### Locating a wanted ionisation energy among films with (11-20) faces

Among 12 films with (11-20) faces, which one has an ionisation energy of 6.8 eV to within 0.1 eV? I find out by calculating candidates one by one with LDA, in Quantum ESPRESSO.

The band gap of each candidate is known from earlier calculations and is listed below.

```
candidate           crystal structure    film  band gap (eV)
AlInSbAs(11-20)                  P3m1   4.3 Å          1.527
Zn5Se2S3(11-20)                   R3m   3.8 Å          2.704
Li5Br2Cl3(11-20)                 R-3m   3.6 Å          4.654
Cd2TeSe(11-20)                   P3m1  11.0 Å          1.180
Al2Ga3As2P3(11-20)                R3m   3.9 Å          1.746
CdHgSeS(11-20)                   P3m1   8.4 Å          1.153
Sc2InN3(11-20)                   P3m1   6.9 Å          1.288
ScAlO3(11-20)                     R3c   7.5 Å          3.734
Zr2HfS6(11-20)                  P-3m1   7.0 Å          0.667
ScAlCu2O4(11-20)                P-3m1   6.0 Å          1.806
Mg3ZnO4(11-20)                   P3m1   4.8 Å          2.343
ZnS(11-20)                        R3m   7.5 Å          2.613
```

The choice is guided by a trend seen earlier for films with (11-20) faces. Where the band gap is larger, the ionisation energy is mostly higher as well.

I start with Zr2HfS6(11-20) and obtain 5.7 eV. Too low. I therefore pick Mg3ZnO4(11-20), whose band gap is larger at 2.343 eV, and obtain 5.6 eV. Contrary to the rule of thumb, Mg3ZnO4(11-20) lands further from the target. The band gap evidently does not decide everything, and the search goes on. Since the result lies below the target, I choose a candidate with a larger band gap. It is ScAlO3(11-20) (3.734 eV), and the result is 6.9 eV. This crystal meets the target of 6.8 eV, so the search ends here.